# Search over strain along [11-20] under uniaxial stress for a target volume per atom of ZnSiN2 (R3m)

At which strain along [11-20] under uniaxial stress does the volume per atom of ZnSiN2 (R3m) reach 10.35 Å³, within 0.01 Å³? This is determined by calculations with PBEsol in VASP 6.6.1. No settings other than -2.25, -1.5, -0.75 and 0 % can be run.

At 0 %, 10.46 Å³ is obtained. Result so far: too high. It is known that stretching a crystal usually gives it more volume. Accordingly, −0.75 % was run next and gave 10.42 Å³.

The last two runs, joined by a straight line, put the target near −2.06 %. At −2.25 %, the nearest available setting, 10.35 Å³ is obtained. The result lies within the tolerance of the target, so the search was ended after three runs.